This search determines the pressure that gives HgSiBi2 (P3m1) a lattice parameter a of 4.5541 Å within 0.0100 Å. Each run is a PBEsol calculation in VASP. The available settings are limited to 0, 1.5, 3, 4.5 and 6 GPa.

A first run at 1.5 GPa yields 4.4917 Å. The last result is too low. Given that pressure usually shortens the lattice parameters, the search moves to 0 GPa. This setting yields 4.5546 Å. This meets the target within the tolerance. The search ends after two runs.